Screening point defects in crystals that contain lead for a target change in volume per atom

We want to find, among 9 point defects in crystals that contain lead, one whose change in volume per atom is 7.2 % to within 0.1 %. Each candidate is calculated in turn with rev-vdW-DF2 in VASP. Earlier calculations already give the distance to the site's neighbours of each candidate, as listed in the table below.

| candidate | crystal structure | defect | mean distance to neighbours (Å) |
|---|---|---|---|
| CdPbSeS | P3m1 | Tl-doped, cell of 36 atoms | 2.9642 |
| PbHClO | Pnma | Sb-doped, cell of 32 atoms | 2.2148 |
| Sn5PbO6 | P4mm | 20% Bi | 2.2786 |
| PbSe | rock salt | 25% I | 3.2281 |
| SiPbSe3 | R3m | 25% Ga | 2.3171 |
| GeSnPbC | R3m | 14.3% Ga | 2.6286 |
| ZnPb2O3 | P4mm | 25% In | 2.2367 |
| SnPb3O4 | P4mm | Sb-doped, cell of 32 atoms | 2.1227 |
| PbS | P6_3mc | Cl-doped, cell of 36 atoms | 3.1475 |

The choice is guided by a pattern seen in earlier results for point defects in crystals that contain lead: a larger distance to the site's neighbours mostly comes with a larger change in volume per atom.

Starting with SiPbSe3 with 25% Ga, the change in volume per atom is -0.5 %.

Below target. A candidate with a larger distance to the site's neighbours is taken: PbSe with 25% I, distance to the site's neighbours = 3.2281 Å, giving 7.2 %.

Since the result agrees with the target value, 7.2 %, within the tolerance, this is the crystal we wanted.